We look for the strain along [0001] under uniaxial stress at which MoSiC2 (P3m1) has a Fermi velocity of 3.76 ×10⁵ m/s, within 0.02 ×10⁵ m/s, using PBEsol in the unnamed code. Only the settings -1.5, 0, +1.5 and +3 % are available for runs.

Our first run is at −1.5 %. It yields 3.41 ×10⁵ m/s. An extreme setting was used first, and the result was too low. The remaining candidates all lie on one side of it. Next is 0 %, with a result of 3.59 ×10⁵ m/s. From the last two runs, a linear estimate places the target at about +1.4 %. At +1.5 %, the nearest available setting, we obtain 3.76 ×10⁵ m/s. That is within the tolerance, which ends the search after three runs.